### Biaxial strain in the (001) plane as a handle on the in-plane stress of FeCoNiPt (Pmmm)

At which biaxial strain in the (001) plane does the in-plane stress of FeCoNiPt (Pmmm) reach 0.59 GPa, to within 0.10 GPa? We answer this with EAM calculations in LAMMPS 22 Jul 2025. We can run the calculations at -1, -0.5, +0.5 and +1 %, and at no other settings.

Our first run is at -0.5 %. It yields -0.65 GPa. Because more stretching needs more tensile stress, a value that is too low calls for +1 % next. This run gives 1.06 GPa. A straight line through the two latest results hits the target at about +0.59 %. The closest setting is +0.5 %, with a result of 0.57 GPa. That is within the tolerance, which ends the search after three runs.